**Selecting from crystals of space group Imm2 by mean nearest-neighbour distance**

Using VASP 6.6.1 with PBE, the workflow calculates the mean nearest-neighbour distance of 15 crystals of space group Imm2 one by one until it finds a value of 1.926 Å, within 0.040 Å. The following table lists the known mean atomic mass of each candidate.

| candidate | mean atomic mass (u) |
|---|---|
| Hf3Si3N8 | 52.27 |
| VW3Si4Ge4 | 83.78 |
| Mg2HgSe2S | 73.20 |
| In7Sb4P3 | 98.84 |
| Sc2GeTe2Se2 | 82.24 |
| Ge9Sn | 77.24 |
| MgCd4Te5 | 111.19 |
| Al4GaIn2N7 | 36.10 |
| Cd6SiGeO2 | 80.72 |
| ZrHfTaNb2N5 | 70.65 |
| YZr2Al3Ni3 | 58.71 |
| RuOs3 | 167.94 |
| Ga3SbAs2 | 80.13 |
| Zr3Ti | 80.38 |
| NbSi2C3 | 30.85 |

For crystals of space group Imm2, a higher mean atomic mass has mostly been found together with a larger mean nearest-neighbour distance in earlier results. The search uses this to decide which candidate to calculate next.

The first calculation, for RuOs3, yields 2.678 Å.

This is too high, so the next candidate should have a lower mean atomic mass. The choice is MgCd4Te5, whose mean atomic mass is 111.19 u, and it gives 2.846 Å.

Here the rule of thumb fails: MgCd4Te5 moves the result away from the target, showing that the mean atomic mass alone does not determine it. The workflow continues with another candidate. Since the result lies above the target, a crystal with a lower mean atomic mass is taken next: NbSi2C3, at 30.85 u, which gives 1.937 Å.

This crystal is therefore the one the search was looking for, and the search ends after three runs.